Calculations with PBE in Quantum ESPRESSO were run to find the strain along [001] under uniaxial stress that brought the minimum direct gap of AlInP2 (P-4m2) to 1.759 eV within 0.003 eV. The structures were not relaxed in these runs. They had been relaxed earlier with PBEsol. The available runs covered -1, 0, +1 and +2 %, and nothing in between or beyond.

The starting point was 0 %. The result was 1.752 eV. Too low. A further run at -1 % was made to establish the direction and returned 1.760 eV. That value lay within the tolerance, and the search was closed. The runs, interpolated, gave about -0.87 % as the setting for exactly 1.759 eV.